The aim is to find, among 9 crystals of four elements, one with an effective electron mass of 0.5 mₑ (tolerance 0.1 mₑ). Candidates are calculated one by one using PBEsol+D3(BJ) in SIESTA 5.4.2. For each candidate, the band gap is already known from earlier calculations and is given here.

```
candidate           band gap (eV)
Zn4Te2SeS (P-42m)            1.10
Mg3BeHg3S7 (R3m)             0.73
SrCa2P2O8 (R-3m)             5.40
AlGa3In2N6 (Cm)              1.12
Mg2HgTe2Se (I-4m2)           1.01
Cs2AgBiF6 (Fm-3m)            2.49
AlBSbP (R3m)                 0.66
Cd4Te2SeS (Cm)               0.58
K2LiBiCl6 (P4/mmm)           1.34
```

Among crystals of four elements, a larger band gap has mostly gone with a larger effective electron mass in earlier results. The search used this as a guide.

1. A first calculation for Cd4Te2SeS returns 0.1 mₑ.
2. As the result falls short of the target, the next candidate has a larger band gap. Cs2AgBiF6 (2.49 eV) yields 0.7 mₑ.
3. Draw a straight line through the last two results. It reaches the target near a band gap of 1.85 eV. The closest remaining candidate is K2LiBiCl6 (1.34 eV), and it gives 0.2 mₑ.

The search ended without a match. On the results gathered and the rule that guided the search, the wanted crystal should have a band gap between 1.34 eV and 2.49 eV, but none of the untried candidates falls in that range. The closest result was that of Cs2AgBiF6, at 0.7 mₑ.